We ask at which biaxial strain in the (010) plane the minimum direct gap of Al2Ga4SbP5 (Cm) reaches 1.440 eV, within 0.010 eV, and answer with HSE06@PBE calculations in GPAW. Before these calculations, we relax the crystal structures with PBEsol. The answer has to come from a fixed set of settings, because runs are possible only at -1.6, -0.8, 0, +0.8 and +1.6 %.

The first run, at 0 %, gives 1.374 eV. Too low. With only one run we lack a direction, so we calculate at +1.6 % and find 1.184 eV.

If we draw a straight line through the last two results, it hits the target near −0.56 %. At −0.8 %, the nearest setting, we obtain 1.438 eV. With this value inside the tolerance, the search is complete after three runs.